### Which of the crystals that contain tin has the wanted Young's modulus?

Here the question is which of 9 crystals that contain tin reaches a Young's modulus of 137.6 GPa, within 4.0 GPa. The candidates are calculated with SevenNet-l3i5 in SevenNet 0.13.0, one at a time. The table below lists the mean nearest-neighbour distance of each candidate, taken from earlier calculations.

| candidate | structure | mean nearest-neighbour distance (Å) |
|---|---|---|
| Sc2SnPbO6 | R-3 | 2.1151 |
| Si9Sn7 | R3m | 2.5254 |
| Cu5AuSn6 | C2/m | 2.6508 |
| SiSn | P3m1 | 2.5753 |
| Hf3Mo3Sn2 | R32 | 2.7369 |
| GeSnO3 | cubic perovskite | 2.1840 |
| MgSnBi2 | R3m | 2.9325 |
| Mg4GeSn | P4/mmm | 2.8302 |
| Sr2Li2AlSn | P6_3mc | 3.1151 |

In earlier results for crystals that contain tin, the mean nearest-neighbour distance and the Young's modulus have mostly moved in opposite directions, so that a larger mean nearest-neighbour distance usually means a lower Young's modulus. We follow this pattern when choosing the next candidate. Our first choice is Hf3Mo3Sn2, and its Young's modulus turns out to be 124.7 GPa. That is too low, so the next candidate should have a smaller mean nearest-neighbour distance: Cu5AuSn6, at 2.6508 Å. It gives 49.3 GPa. With Cu5AuSn6, the value moved away from the target rather than towards it. The mean nearest-neighbour distance alone does not decide the outcome, so the search goes on. As the value falls short of the target, a crystal with a smaller mean nearest-neighbour distance is chosen next. This is Sc2SnPbO6, at 2.1151 Å, and the result is 140.2 GPa. With this result the search ends: this crystal is the one that was looked for.